**Screening crystals that contain indium for a chosen band gap**

Goal: among 16 crystals that contain indium, find one whose band gap is 2.59 eV within 0.10 eV. Calculations use B3LYP in the unnamed code, one crystal at a time. The structures were relaxed beforehand with PBE. The table lists the known mean atomic mass of every candidate.

| candidate | mean atomic mass (u) |
|---|---|
| GdSc4In3O12 (P3m1) | 44 |
| Al3In3Sb2AsP3 (P31m) | 70 |
| AlGa2In2As2P3 (Cm) | 64 |
| InN (wurtzite) | 64 |
| AlGa2InSe6 (Cm) | 76 |
| Gd3Sc4InO12 (P3m1) | 48 |
| Y2Sc3InN6 (Pm) | 43 |
| ScInSiGeO7 (P1) | 34 |
| ScInN2 (R-3m) | 47 |
| In2SbAs (P-4m2) | 107 |
| ScInO3 (R3c) | 42 |
| YScInN3 (Amm2) | 48 |
| AlGa2InO6 (Cm) | 38 |
| Ga3InO6 (Cm) | 42 |
| ScInO3 (P-3m1) | 42 |
| Y2ScIn3N6 (Pm) | 54 |

Among crystals that contain indium, mean atomic mass and band gap mostly move in opposite directions: a higher mean atomic mass tends to mean a smaller band gap. This guides our choice.

The first candidate is GdSc4In3O12. Its band gap comes out as 2.81 eV.

Since the result is too high, the next candidate has a higher mean atomic mass: ScInN2, at 47 u, giving 2.54 eV.

This is the crystal we wanted. We stop here.